Finding the pressure that gives NiAgAsBr (R3m) the wanted Fermi velocity

I want to know at which pressure the Fermi velocity of NiAgAsBr (R3m) comes to 3.47 ×10⁵ m/s, within 0.01 ×10⁵ m/s. To find out, I run r2SCAN calculations in VASP. For the structures themselves I relied on a prior relaxation with PBE. I can only run the calculation at the following settings: 0, 1.5, 3, 4.5 and 6 GPa.

A run at 0 GPa comes first, and it yields 3.18 ×10⁵ m/s.

Since I began at an extreme setting and the value was too low, every remaining candidate lies on one side of it. I therefore move to 1.5 GPa and obtain 3.26 ×10⁵ m/s.

Fitting a straight line through the two latest runs, I estimate 5.4 GPa. At 6 GPa, the closest setting available, the value is 3.47 ×10⁵ m/s.

This result lies within the tolerance of the target value, so no further run is needed.